Adjusting share of Ir replaced by Se to reach a set distance to the site's neighbours for IrO2 (rutile)

At which share of Ir replaced by Se does the distance to the site's neighbours of IrO2 (rutile) come to 2.018 Å, within 0.001 Å? This is determined by calculations with PET-OMAD-S in UPET 0.3.1. The search is confined to 0, 6.25, 12.5 and 25 %, since runs are possible at these settings only.

A first run at 25 % gives a value of 2.027 Å. With 12.5 %, the next run gives 2.022 Å. This follows from the first run, which used the outermost setting and returned a value that was too high, so only one side of the range was left to search. Fitting a straight line to the last two results puts the target near 2.5 %. A run at 0 %, the nearest available setting, yields 1.977 Å. Runs at 0 % and 12.5 % lie on either side of the target. At 6.25 %, in between, the value is 2.016 Å. No available setting meets the target. Settings 6.25 % and 12.5 % are adjacent and bracket 2.018 Å, yet both miss it by more than the tolerance. Closest result: 6.25 %, with 2.016 Å. A straight line between the two results crosses the target near 8.3 %.